Calculations with SOGGA in VASP 6.6.1 are used to determine the biaxial strain in the (10-10) plane at which SrGaSiH (P3m1) reaches a volume per atom of 17.33 Å³, allowing a deviation of 0.06 Å³. Calculations are available only at -2.4, -1.2, 0, +1.2 and +2.4 %, so the answer can be given only in terms of these settings.

The search begins at 0 %, where the calculation yields 17.79 Å³.

The value obtained so far is too high, and since stretching a crystal usually gives it more volume, the next run was placed at -1.2 %, which gave 17.46 Å³.

The last step went in the right direction but not far enough, so the next run is made further on, at -2.4 %, giving 17.14 Å³.

The search ends without a setting that meets the tolerance. The target of 17.33 Å³ lies between the results at the neighbouring settings -2.4 % and -1.2 %, yet neither comes close enough, the nearer being -1.2 % with 17.46 Å³. A straight line between the two results would reach the target at about -1.7 %.